Which biaxial strain in the (0001) plane gives NiPdGe (P3m1) the wanted in-plane stress

Search for NiPdGe (P3m1): at what biaxial strain in the (0001) plane is the in-plane stress equal to 2.11 GPa, within 0.20 GPa? Each run is a PBE calculation in GPAW 26.7.0. Runs are available only at -1.6, -0.8, +0.8 and +1.6 %.

Run 1 at −1.6 % gives −1.57 GPa. Current value: too low. It is known that more stretching needs more tensile stress. That points to −0.8 %, which gives −0.75 GPa.

A straight line through the two latest runs meets the target at about +1.99 %. At +1.6 %, the nearest setting, the run gives 2.01 GPa. This is within the tolerance. The search ends.